To establish the biaxial strain in the (0001) plane at which the density of SiGe (P3m1) equaled 3.755 g/cm³ to within 0.010 g/cm³, a series of PBEsol calculations was run in GPAW. Only the settings 0, +1.2, +2.4 and +3.6 % were available for the calculations.

The search began at 0 %, which gave 3.898 g/cm³. The value obtained so far was too high. Since stretching a crystal usually lowers its density, the search moved to +2.4 %, which gave 3.753 g/cm³. This value fell within the tolerance, so the search was concluded after two runs.